# Screening crystals that contain silicon by minimum direct gap

Calculations with PBEsol in SIESTA 5.4.2 are run on 14 crystals that contain silicon, one after the other, until one has a minimum direct gap of 5.20 eV within 0.20 eV.

The table below lists the formation energy of each candidate from earlier calculations.

```
candidate   structure  formation energy (eV/atom)
Si4GeC5           I-4                      -0.117
Ca2SiO4        I4/mmm                      -3.147
HfSi2Ge3N8         C2                      -0.785
Si3Pb2C5           C2                       0.521
HfSiGeO6           P1                      -2.528
SiC3            P-4m2                       0.401
Zr2SiSnO8        Amm2                      -2.712
SiGe2SnO8        Cmm2                      -1.856
Sc2Ga2SiO8       C2/m                      -2.776
Ca2SiSnP4         I-4                      -0.578
Si3CO8           P3m1                      -2.168
SiGe5            P3m1                       0.010
SiGe             Pmma                       0.014
CdAu2SiS4       I-42m                      -0.296
```

Among crystals that contain silicon, earlier results link a higher formation energy to a smaller minimum direct gap in most cases. We use this to choose. The search begins with Sc2Ga2SiO8. The calculated minimum direct gap is 3.15 eV. To bring the value up, a crystal with a lower formation energy is chosen. This is Ca2SiO4 (-3.147 eV/atom), which gives 5.09 eV. This is the crystal sought. The search ends after two runs.